We are looking for a crystal among 12 crystals that contain indium whose bulk modulus is 169.3 GPa to within 5.0 GPa. The bulk modulus is calculated for one candidate after another, using SevenNet-0 in SevenNet 0.13.0.

The table below lists the formation energy for each candidate, taken from earlier calculations.

```
candidate,structure,formation energy (eV/atom)
ZnInNiSn,P3m1,-0.1696
KInPd,half-Heusler,-0.0888
YInCd2O5,P6_3/mmc,-1.8891
In6IrSi2O8,Fm-3m,-1.6235
Al2In4Sb5As,P3m1,-0.1435
AlInS3,R-3,-0.7568
AlGaIn2Se6,Cm,-0.5515
Al2In3BP6,Cm,-0.2261
Mg6InSn,P4/mmm,-0.0942
ScAl2InN4,P-42m,-1.0570
YSc6InN8,C2/m,-1.6411
KInPt,half-Heusler,-0.1466
```

Our choice was guided by earlier results for crystals that contain indium, which show that those with a higher formation energy mostly have a lower bulk modulus.

1. First we calculate Al2In4Sb5As, which gives 41.5 GPa.
2. That lies below the target, so we move to YSc6InN8, which has a lower formation energy of -1.6411 eV/atom. The calculation gives 194.4 GPa.
3. The result is above the target. Following the rule of thumb, we turn to a higher formation energy and try ScAl2InN4 (-1.0570 eV/atom), which gives 167.3 GPa.

This crystal is therefore the one we set out to find, with 169.3 GPa as the target, and no further candidates needed checking.